Finding the biaxial strain in the (001) plane that gives GaCuSiO4 (Cc) a chosen in-plane stress

For GaCuSiO4 (Cc), the in-plane stress depends on the biaxial strain in the (001) plane. The search seeks an in-plane stress of -2.042 GPa, within 0.200 GPa. The calculations use the unnamed code with r2SCAN. Calculations are available only at -1, -0.5, +0.5 and +1 %.

A first calculation at -0.5 % yields -0.939 GPa.

The result so far was too high. Since more stretching needs more tensile stress, the next run used -1 %. It gave -1.927 GPa.

This is close enough to the target. The search took two runs in all.